Which of the crystals of space group P3m1 that contain sulfur has the effective hole mass we need

Here is the search for an effective hole mass of 0.634 mₑ, within 0.020 mₑ, among 8 crystals of space group P3m1 that contain sulfur. The effective hole mass was calculated for one candidate at a time, with LDA in SIESTA. The crystal structures themselves come from an earlier relaxation with rev-vdW-DF2.

For each candidate, the band gap is known from earlier work, and I've listed it below.

```
candidate,band gap (eV)
WMoTe2S2,0.447
ScGe2SbS5,0.762
W4Te2Se3S3,0.429
ZrSnSe2S2,0.488
HfSnSe2S2,0.492
Hf2Se3S,0.304
HfSn2Se4S2,0.305
ZrHfSn2Se4S4,0.480
```

Among crystals of space group P3m1 that contain sulfur, a larger band gap usually goes with a larger effective hole mass, at least in earlier results. That steered which candidates I picked.

The first candidate was Hf2Se3S, with an effective hole mass of 0.240 mₑ. Since the result is below the target, I picked ZrHfSn2Se4S4, whose band gap is larger, at 0.480 eV. It came out at 0.628 mₑ. So this is the crystal in question, and the search ended after two runs.